## Selecting from crystals that contain indium by Fermi velocity

Among 17 crystals that contain indium, one with a Fermi velocity of 4.9 ×10⁵ m/s, within 0.4 ×10⁵ m/s, is sought. Candidates are calculated one at a time with LDA in FLEUR. Before these calculations, the structures were relaxed with r2SCAN. Each candidate's mean atomic mass, known beforehand, is given below.

| candidate | structure | mean atomic mass (u) |
|---|---|---|
| InCd2N | R-3m | 88.4 |
| InNiAuSn | P3m1 | 122.3 |
| InAu | P4/mmm | 155.9 |
| TiInP2 | P4/mmm | 56.2 |
| InAuGe | half-Heusler | 128.1 |
| InAg2Au | P4/mmm | 131.9 |
| In2TeS | R-3m | 97.3 |
| InSe | I4/mmm | 96.9 |
| LaInN2 | P4/mmm | 70.4 |
| La2InSi | Amm2 | 105.2 |
| Mg2InN | R-3m | 44.4 |
| InNi2Cu | I4/mmm | 73.9 |
| La2GaIn | P4/mmm | 115.6 |
| InAu2Pd | P3m1 | 153.8 |
| GaInSb2 | C222 | 107.0 |
| InCu2Au | P4/mmm | 109.7 |
| InCuAu2 | I4/mmm | 143.1 |

Earlier results for crystals that contain indium show that those with a higher mean atomic mass mostly have a higher Fermi velocity. The choice of candidate follows this rule.

First, InAu2Pd is calculated, giving 7.3 ×10⁵ m/s. Since the result is too high, InAg2Au is taken next, with its lower mean atomic mass of 131.9 u. It gives 11.7 ×10⁵ m/s. For InAg2Au, the result departs from the target despite the rule of thumb. The mean atomic mass is evidently not the only factor, and the search proceeds. Since the result lies above the target, the next candidate should have a lower mean atomic mass. The choice is LaInN2 (70.4 u), giving 3.0 ×10⁵ m/s. A straight line through the last two results puts the target at a mean atomic mass of about 83.8 u. Of the crystals left, InCd2N comes nearest, at 88.4 u, and gives 5.1 ×10⁵ m/s. The result meets the target of 4.9 ×10⁵ m/s within the tolerance, so this is the crystal sought.